Adjusting the biaxial strain in the (111) plane to obtain a chosen density for AlNi (CsCl type)

At which biaxial strain in the (111) plane does the density of AlNi (CsCl type) come to 6.14 g/cm³, within 0.01 g/cm³? This is determined here by calculations with PBEsol, carried out in VASP. Only the settings -1.6, -0.8, 0, +0.8 and +1.6 % were available for the runs.

A first calculation at 0 % returns 6.06 g/cm³. At this point the result is too low. It is known that stretching a crystal usually lowers its density. This points the search toward -0.8 %, where the value is 6.14 g/cm³. This is within the tolerance of the target, so the search ends here.